At what pressure does the Drude plasma energy of Ag (hcp) reach 9.422 eV, to within 0.007 eV? In this example we answer that question with LDA calculations in SIESTA. Only the following settings are available for the runs: 0, 1.5, 3 and 4.5 GPa.

Our first calculation is at 4.5 GPa. The result is 9.435 eV. Our first run sat at one end of the range of settings, and the value it gave was too high. The only way forward is towards the other end, so we try 1.5 GPa next and obtain 9.376 eV. With the target bracketed by 1.5 GPa and 4.5 GPa, the next setting is 3 GPa, which gives 9.399 eV. The settings 3 GPa and 4.5 GPa are neighbours, and the target of 9.422 eV lies between their results, but neither result is within the tolerance. The closest is 4.5 GPa, with 9.435 eV. A straight line between the two results would reach the target at about 4.0 GPa.